# Identifying, among crystals of four elements, a crystal of given effective hole mass

The task is to find which of 13 crystals of four elements has an effective hole mass of 1.673 mₑ, within 0.070 mₑ. The effective hole mass is calculated for one candidate at a time with PBE in VASP.

The band gap of each candidate is known from earlier calculations and is listed below.

```
candidate   structure  band gap (eV)
Si2GePbO8        P3m1           1.09
BeCd2HgS4          Pm           1.00
ScAl2BiO6         R32           2.47
AlBBi2O6       P4/mmm           0.73
Ga2B3PN4         Imm2           0.99
MoSiH2O6          R-3           1.35
NaLiTa2S6          R3           1.03
TaSbN2O          Fmmm           0.37
AlGaInP3         Imm2           1.36
YGa2InO6        P-3m1           1.73
Si5SnPbC5          P3           1.08
Mg2Hg2SeS3       P3m1           0.53
HfSn2Pb3O9     P4/mmm           1.66
```

The selection relies on a trend seen in earlier results for crystals of four elements: a larger band gap mostly accompanies a larger effective hole mass.

The first candidate is Si5SnPbC5, with a calculated effective hole mass of 0.452 mₑ. Since the value falls short of the target, the search moves to a larger band gap and takes YGa2InO6 (1.73 eV). Its result is 1.957 mₑ. From the last two results, a linear estimate locates the target at a band gap of about 1.61 eV. HfSn2Pb3O9, at 1.66 eV, is the closest candidate left and gives 1.721 mₑ. This lies within the tolerance, which identifies this crystal as the one sought.